This search covers 9 crystals that contain sulfur and targets a minimum direct gap of 9.4 eV within 0.1 eV. The minimum direct gap is calculated for each candidate in turn, with PBE0@PBE in GPAW 26.7.0. Structural relaxation was done separately, with r2SCAN.

Each candidate's mean atomic mass is already available, as shown below.

```
candidate,structure,mean atomic mass (u)
Zn3CdSe3S,R3m,72.19
AgHgAsS3,Cc,79.93
Zn2CdHgS4,Cm,71.50
ZnAg2SnS4,I-4,66.01
Mg2ZnCdSeS3,Cm,50.19
Zr3HfS8,P-4m2,59.05
CaSO4,Cmcm,22.69
Zn5Hg3SeS7,P3m1,77.00
HfSiS4,I4_1/amd,55.80
```

Among crystals that contain sulfur, a higher mean atomic mass has mostly gone with a smaller minimum direct gap in earlier results. We use this to pick candidates. The first result, for Zn3CdSe3S, is 2.8 eV. The value is too low, and Mg2ZnCdSeS3, having a lower mean atomic mass of 50.19 u, is therefore examined. It gives 3.7 eV. Since the value falls short, we try CaSO4, whose mean atomic mass is lower at 22.69 u. It gives 9.4 eV. This crystal fits the search, and no further candidates need to be checked.